## Selecting from crystals that contain carbon for a required density

Using WC in GPAW, we calculate the density of 15 crystals that contain carbon one after the other until one of them comes within 0.300 g/cm³ of 3.373 g/cm³. Each candidate's mean atomic mass is already available and is shown in the table.

<table>
<tr><th>candidate</th><th>structure</th><th>mean atomic mass (u)</th></tr>
<tr><td>ZnCO3</td><td>R-3c</td><td>25.1</td></tr>
<tr><td>TiC</td><td>P6_3/mmc</td><td>29.9</td></tr>
<tr><td>SiC</td><td>zinc blende</td><td>20.0</td></tr>
<tr><td>TiC</td><td>zinc blende</td><td>29.9</td></tr>
<tr><td>NaSeCN</td><td>R3m</td><td>32.0</td></tr>
<tr><td>Nb2CN</td><td>P-6m2</td><td>53.0</td></tr>
<tr><td>AlWC2</td><td>P3m1</td><td>58.7</td></tr>
<tr><td>ZnFe3C</td><td>Pm-3m</td><td>49.0</td></tr>
<tr><td>Sc3C2Br</td><td>P-3m1</td><td>39.8</td></tr>
<tr><td>TiTaC</td><td>P3m1</td><td>80.3</td></tr>
<tr><td>HfC</td><td>P6_3/mmc</td><td>95.3</td></tr>
<tr><td>SiC</td><td>P3m1</td><td>20.0</td></tr>
<tr><td>HfTaC</td><td>P3m1</td><td>123.8</td></tr>
<tr><td>ZrTaC</td><td>P3m1</td><td>94.7</td></tr>
<tr><td>Si5GeC6</td><td>P31m</td><td>23.8</td></tr>
</table>

To choose among the candidates, we relied on a trend seen in earlier results for crystals that contain carbon: a higher mean atomic mass mostly comes with a higher density.

For TiC (P6_3/mmc), the first candidate, the calculated density is 4.197 g/cm³.

To bring the value down, we take Si5GeC6, which has a lower mean atomic mass (23.8 u). This gives 3.703 g/cm³.

Too high, so we move to a lower mean atomic mass. The candidate SiC (zinc blende) has 20.0 u and gives 3.201 g/cm³.

This is the crystal we were looking for, so the search ends here.